At which biaxial strain in the (001) plane does the mean nearest-neighbour distance of Sr2ZrRuO6 (I4/m) reach 2.145 Å, within 0.001 Å? CHGNet 0.3.0 calculations in the chgnet package answer this. Only -3, -2, -1 and 0 % are available as settings for the runs.

We start at -2 % and obtain 2.130 Å. The current result is too low. We use the fact that stretching a crystal usually moves its atoms apart and choose -1 % as the next setting. This run gives 2.138 Å. A linear estimate puts the target at about -0.1 %. The closest available setting is 0 %, which yields 2.145 Å. With this run the target 2.145 Å is met within the tolerance. The search is complete after three runs.